## Tuning the minimum direct gap of WSe2 (single layer) by biaxial strain in its plane

At which biaxial strain in its plane does the minimum direct gap of WSe2 (single layer) come to 1.715 eV, within 0.009 eV? I settle this with r2SCAN calculations in GPAW. I can run the calculations only at the following settings: -0.5, 0, +0.5 and +1 %.

I start at 0 %. The result is 1.648 eV. The value is below the target, and one run does not show the direction. A second run at -0.5 % gives 1.712 eV. The run at -0.5 %, with 1.712 eV, meets the target of 1.715 eV. The search is finished after two runs.